Among 10 crystals of space group R3m, the search looks for a Young's modulus of 58.86 GPa, within 4.00 GPa. Each candidate receives its own calculation with PBE in GPAW 26.7.0.

Earlier calculations give the mean nearest-neighbour distance of each candidate, as the following table lists.

| candidate | mean nearest-neighbour distance (Å) |
|---|---|
| Ga2CS | 2.106 |
| NaAgBrCl | 2.850 |
| Sr2ClF3 | 2.530 |
| GaBSbAs | 2.246 |
| In2CS | 2.295 |
| GaAlAs2 | 2.487 |
| Al2PN | 2.044 |
| ScInN2 | 2.121 |
| Si3Ge7 | 2.436 |
| Al2CS | 2.047 |

The search relies on a trend from earlier results for crystals of space group R3m: where the mean nearest-neighbour distance is larger, the Young's modulus is mostly lower. Starting with ScInN2, the search obtains 125.24 GPa. That is too high, so the next candidate has a larger mean nearest-neighbour distance: GaAlAs2, with a mean nearest-neighbour distance of 2.487 Å. It gives 99.08 GPa. Since the value lies above the target, the search picks NaAgBrCl, whose mean nearest-neighbour distance of 2.850 Å is larger. It gives 12.02 GPa. The value is too low, so Sr2ClF3, with a smaller mean nearest-neighbour distance of 2.530 Å, comes next and gives 44.13 GPa. After four runs, the search stops with no crystal found. The results and the guiding rule give the wanted crystal a mean nearest-neighbour distance between 2.487 Å and 2.530 Å, yet none of the untried candidates lies there. Sr2ClF3 comes closest, with 44.13 GPa.